A search was made for the pressure that brought the volume per atom of Nb2Pb4O9 (P-3m1) to 16.11 Å³, within 0.07 Å³, using calculations with SevenNet-0 in SevenNet. No settings other than 0, 2, 4 and 8 GPa could be used for the runs.

A first calculation was carried out at 0 GPa and gave 16.57 Å³. The current value was too high, and because pressure lowers the volume per atom, the search turned to the side this implied. At 2 GPa the result was 16.14 Å³. This value satisfied the tolerance set for the target, and the search finished after two runs in total.